At which pressure does the volume per atom of Ni2Cu3AgSn2 (R3m) come to 14.30 Å³, within 0.05 Å³? This is answered with PBE in VASP 6.6.1. Runs are available only at 0, 2.5, 5 and 10 GPa.

A first run is made at 0 GPa. The result is 14.82 Å³. The result so far is too high. Since pressure lowers the volume per atom, the next setting is 2.5 GPa. It gives 14.53 Å³. A linear estimate from the last two runs puts the target near 4.5 GPa. The closest available setting is 5 GPa, which gives 14.27 Å³. That is within the tolerance, so no further run is needed.